The task is to find, among 14 crystals of space group R3m, one with a mean nearest-neighbour distance of 3.0704 Å (within 0.0400 Å). Candidates are calculated one by one using PBEsol in Quantum ESPRESSO 7.5. The mean atomic mass of each candidate is known in advance and listed here.

```
candidate     mean atomic mass (u)
Cd4HgTe5                       129
MgZn3SiSnO8                     35
Fe2Co2Ni                        58
CdSe                            96
GaAgO2                          52
Cu2PtIr                        129
Al3In2Sb2As3                    78
Cd2SnPb2Te5                    140
K3Li3AsP                        31
Si3GeSnC3                       39
YZnGaO4                         41
Li3Zr2Ir3B                      88
In2Cd3O6                        60
Ti2Ta2NbC5                      61
```

The choice is guided by earlier results for crystals of space group R3m. There, crystals with a higher mean atomic mass mostly had a larger mean nearest-neighbour distance.

1. For Fe2Co2Ni, the first candidate, the calculation gives 2.4490 Å.
2. Since the result is too low, we turn to Cd4HgTe5, which has a higher mean atomic mass (129 u). It gives 2.8167 Å.
3. The value falls short, so we pick Cd2SnPb2Te5, with a higher mean atomic mass of 140 u. Its result is 3.0709 Å.

This is the crystal we were looking for, so the search stops here.